The aim is to locate the pressure for which the volume per atom of Au3Ge (Fm-3m) comes to 16.3 Å³ within 0.1 Å³, using r2SCAN in VASP. Runs are only possible at 0, 5, 10 and 15 GPa, so the answer has to come from one of those settings.

Starting at 0 GPa, the calculation yields 17.9 Å³.

At this point the result is too high. We know that pressure lowers the volume per atom, so the search moves to 5 GPa, and that run gives 17.2 Å³.

From a straight line through the last two runs, the target should be met at around 11.4 GPa. The closest setting is 10 GPa, and it gives 16.7 Å³.

Following a linear estimate based on the last two runs, the target lies near 14.0 GPa. The nearest available choice, 15 GPa, gives 16.3 Å³.

That is within the tolerance of the target, so the search stops here.

To keep track of everything, I have put all the runs in one table, in the order they were done.

\begin{tabular}{lr}
\hline
pressure (GPa) & volume per atom (Å³) \\
\hline
0 & 17.9 \\
5 & 17.2 \\
10 & 16.7 \\
15 & 16.3 \\
\hline
\end{tabular}